Which of 12 germanium-doped crystals has a change in volume per atom of 3.709 %, within 0.200 %? The change in volume per atom is calculated for one candidate at a time with PBEsol in the unnamed code. Known from earlier work, the distance to the site's neighbours of each candidate is shown below.

<table>
<tr><th>candidate</th><th>crystal structure</th><th>defect</th><th>mean distance to neighbours (Å)</th></tr>
<tr><td>Nb2C</td><td>CdI2 type</td><td>Ge-doped, cell of 27 atoms</td><td>2.39</td></tr>
<tr><td>AlN</td><td>wurtzite</td><td>Ge-doped, cell of 48 atoms</td><td>2.28</td></tr>
<tr><td>Au</td><td>fcc</td><td>Ge-doped, cell of 27 atoms</td><td>2.88</td></tr>
<tr><td>Pd</td><td>fcc</td><td>Ge-doped, cell of 27 atoms</td><td>2.72</td></tr>
<tr><td>InP</td><td>rock salt</td><td>Ge-doped, cell of 32 atoms</td><td>2.83</td></tr>
<tr><td>MoN</td><td>P6_3/mmc</td><td>Ge-doped, cell of 32 atoms</td><td>2.31</td></tr>
<tr><td>ThBi</td><td>Imma</td><td>Ge-doped, cell of 32 atoms</td><td>3.38</td></tr>
<tr><td>Fe</td><td>bcc</td><td>Ge-doped, cell of 32 atoms</td><td>2.46</td></tr>
<tr><td>ZnSnSb2</td><td>I-42d</td><td>Ge-doped, cell of 40 atoms</td><td>2.68</td></tr>
<tr><td>AlGaInSb3</td><td>Cm</td><td>Ge-doped, cell of 36 atoms</td><td>2.54</td></tr>
<tr><td>AlCuS2</td><td>I-42d</td><td>Ge-doped, cell of 32 atoms</td><td>2.41</td></tr>
<tr><td>Ta2GaC</td><td>P6_3/mmc</td><td>Ge-doped, cell of 32 atoms</td><td>2.94</td></tr>
</table>

Previous work on germanium-doped crystals shows that their distances to the site's neighbours and changes in volume per atom mostly move in opposite directions, which guides the selection.

The calculation for Ge-doped Ta2GaC, the first candidate, gives -0.033 %.

To raise the result, we choose Ge-doped AlN, whose distance to the site's neighbours of 2.28 Å is smaller. The calculation gives 3.714 %.

After two runs, Ge-doped AlN gives 3.714 % and meets the target.